**Search among crystals of four elements for a target elastic constant C12**

Goal: find among 15 crystals of four elements a crystal whose elastic constant C12 is 135 GPa, within 4 GPa. Each candidate was calculated separately with PBE in the unnamed code.

Each candidate's volume per atom had been calculated earlier. These values are given below.

\begin{tabular}{lr}
\hline
candidate & volume per atom (Å³) \\
\hline
LaAl2GaO6 (R3) & 10.73 \\
K2OsMoO6 (P4/mmm) & 12.16 \\
InBSbP (R3m) & 22.34 \\
AlCuSiSe4 (I-4) & 23.29 \\
ZrHfSi2O8 (I-4m2) & 11.13 \\
Li6WSnS8 (P-42m) & 28.15 \\
CaCdPF (P4/nmm) & 18.88 \\
KLaNb2O6 (P4/mmm) & 13.34 \\
Mg2SiSnN4 (I-4) & 12.49 \\
Ga4SbAs2P (P-42m) & 24.46 \\
LaLuRh6B4 (P6/mmm) & 13.47 \\
Sc6Al2CN (Fm-3m) & 17.75 \\
ZnCd2Se2S (I-4m2) & 26.34 \\
NbRuPb2O6 (P4/mmm) & 13.18 \\
Mg2PbSe2S (P-3m1) & 22.79 \\
\hline
\end{tabular}

Earlier results for crystals of four elements showed that those with a larger volume per atom mostly have a lower elastic constant C12. This guided the choice of candidates. First calculated was Mg2PbSe2S, with an elastic constant C12 of 38 GPa. This was too low, so a crystal with a smaller volume per atom came next: LaAl2GaO6, whose volume per atom is 10.73 Å³. It gave 134 GPa. This crystal met 135 GPa, which ended the search after two runs.